The uniaxial stress of MgTa2O6 (P4_2/mnm) depends on the strain along [001] under uniaxial stress. We look for the strain along [001] under uniaxial stress that gives 3.89 GPa, within 0.40 GPa. For this we run SevenNet-0 calculations in SevenNet 0.13.0. The runs are limited to -1.6, -0.8, +0.8 and +1.6 %.

The first run is at +0.8 %. It gives 2.02 GPa. The last result was too low. The next step follows from the fact that more stretching needs more tensile stress. We therefore try +1.6 %. The run gives 3.99 GPa. The result agrees with 3.89 GPa within the tolerance. The search ends after two runs.